## The mean nearest-neighbour distance of crystals that contain nitrogen and the search for a target value

Which of 13 crystals that contain nitrogen has a mean nearest-neighbour distance of 2.106 Å, within 0.010 Å? We calculated the mean nearest-neighbour distance with PBE in CP2K, one candidate at a time. The table gives the mean atomic mass, known beforehand for all candidates.

```json
[
  {"candidate": "Zr3TiN4", "structure": "R-3m", "mean atomic mass (u)": 47},
  {"candidate": "Nb2Ru3N5", "structure": "R-3m", "mean atomic mass (u)": 56},
  {"candidate": "HfSnNO", "structure": "R3m", "mean atomic mass (u)": 82},
  {"candidate": "Ta4C3N", "structure": "Fmm2", "mean atomic mass (u)": 97},
  {"candidate": "NbMo3N4", "structure": "P-3m1", "mean atomic mass (u)": 55},
  {"candidate": "GaFe3N", "structure": "Pm-3m", "mean atomic mass (u)": 50},
  {"candidate": "YAl3InN5", "structure": "Imm2", "mean atomic mass (u)": 35},
  {"candidate": "Ti5CN4", "structure": "I4/m", "mean atomic mass (u)": 31},
  {"candidate": "ZrNb2V3N6", "structure": "P3m1", "mean atomic mass (u)": 43},
  {"candidate": "Mg6Zn2CN", "structure": "P4/mmm", "mean atomic mass (u)": 30},
  {"candidate": "Al4PN3", "structure": "P-43m", "mean atomic mass (u)": 23},
  {"candidate": "KNaPbPN", "structure": "Pmm2", "mean atomic mass (u)": 63},
  {"candidate": "SiGe3N4O2", "structure": "P1", "mean atomic mass (u)": 33}
]
```

Among crystals that contain nitrogen, a higher mean atomic mass mostly goes with a larger mean nearest-neighbour distance, according to earlier results. This trend guided the search.

The first candidate is NbMo3N4. Its mean nearest-neighbour distance is 2.195 Å. The result exceeds the target. Zr3TiN4, with its lower mean atomic mass of 47 u, gives 2.246 Å. With Zr3TiN4, the value moved away from the target. The mean atomic mass is therefore not all that matters, and we continued the search. To lower the result, we chose SiGe3N4O2, whose mean atomic mass is lower (33 u). This gives 1.749 Å. A linear estimate places the target near a mean atomic mass of 43 u. The closest remaining candidate is ZrNb2V3N6, with 43 u, which gives 2.142 Å. A straight line through the last two results points to a mean atomic mass near 42 u. The nearest candidate left is YAl3InN5 (35 u), and it gives 2.101 Å. This crystal meets the target of 2.106 Å, and the search ends.